The task is to find the pressure at which In2CuSnO6 (P-6m2) has a lattice parameter a of 3.5100 Å. A deviation of 0.0050 Å is allowed. Each run is a calculation with r2SCAN, done in VASP. A calculation is possible at 0, 5, 10 and 20 GPa, but at no other setting.

We start at 20 GPa. The result is 3.4355 Å. We have a value that is too low. It is known that pressure usually shortens the lattice parameters. This points to 10 GPa as the next setting. That run gives 3.4818 Å. Fit a straight line to the last two points. The target falls at about 3.9 GPa. So the next run is at 5 GPa. It gives 3.5092 Å. This value is close enough to the target of 3.5100 Å. The search stops here.

We now collect the runs in one table. They appear in the order in which they were made.

| pressure (GPa) | a (Å) |
|---|---|
| 20 | 3.4355 |
| 10 | 3.4818 |
| 5 | 3.5092 |